# Finding the biaxial strain in the (0001) plane at which CrFe3O6 (R3) reaches a target volume per atom

To find the biaxial strain in the (0001) plane that brings the volume per atom of CrFe3O6 (R3) to 9.966 Å³ (tolerance 0.020 Å³), we ran a series of PBE calculations in Quantum ESPRESSO. Within this study, runs can be made at -2, -1, 0, +1 and +2 % and at no other setting.

Starting from 0 %, we obtain 10.037 Å³. At this stage the result was too high. It is known that stretching a crystal usually gives it more volume, so -2 % was chosen next, giving 9.819 Å³. From a straight line through the two most recent points, the target lies at roughly -0.7 %. At -1 %, the closest setting available, we obtain 9.927 Å³. The search ended without a match. Although the target of 9.966 Å³ falls between the results for -1 % and 0 %, which are adjacent settings, both lie outside the tolerance. Of the two, -1 % comes closest (9.927 Å³). A straight line between them reaches the target at roughly -0.6 %.